We want to find the share of Al replaced by Cd at which ScAlN2 (P3m1) has a lattice parameter c of 5.1128 Å, give or take 0.0200 Å. To find it, we run PBE calculations in VASP. The available settings are limited to 0, 11.11, 16.67 and 25 %.

We start at 11.11 % and get 5.1641 Å.
Too high so far. To see which way the value moves, we make a second run at 0 %, which gives 5.2097 Å.
Drawing a straight line through the last two results, we expect the target near 23.6 %. We take the closest available setting, 25 %, and get 4.3952 Å.
At 11.11 % we are on one side of the target and at 25 % on the other. A run at 16.67 %, between the two, gives 5.1237 Å.
This lies within the tolerance around the target of 5.1128 Å, and the search stops after four runs.